## Searching among crystals that contain zirconium for a chosen effective hole mass

Calculations with PBE+D3(BJ) in GPAW are used to identify which of 12 crystals that contain zirconium reaches an effective hole mass of 0.612 mₑ, within 0.010 mₑ. The candidates are treated one at a time. Each candidate's band gap is known from earlier work of this kind and is shown in the following table.

| candidate | band gap (eV) |
|---|---|
| ZrHf2TiS8 (C2/m) | 0.3 |
| Zr4SeS7 (Pm) | 0.7 |
| ZrHfTiS6 (R3) | 0.3 |
| ZrHf2S6 (R-3) | 0.8 |
| ZrHfSeS3 (P3m1) | 0.4 |
| ZrTiI8 (C2) | 1.0 |
| Zr3SeS5 (P3m1) | 0.3 |
| ZrHfSi2O8 (Amm2) | 2.8 |
| ZrHfSe2S2 (P2/m) | 0.3 |
| ZrHf2S6 (C2/m) | 0.8 |
| ZrTiI2N2 (Pmm2) | 0.4 |
| ZrS2 (CdI2 type) | 0.6 |

Previous results for crystals that contain zirconium reveal that the band gap and the effective hole mass tend to rise together, those with a larger band gap mostly having a larger effective hole mass. This helps to narrow the search.

1. The first calculation, for Zr4SeS7, yields 0.336 mₑ.
2. Too low, then. Moving to a larger band gap leads to ZrTiI8 (1.0 eV), for which the calculation returns 0.613 mₑ.

With this value close to 0.612 mₑ, the search has found its crystal after two runs.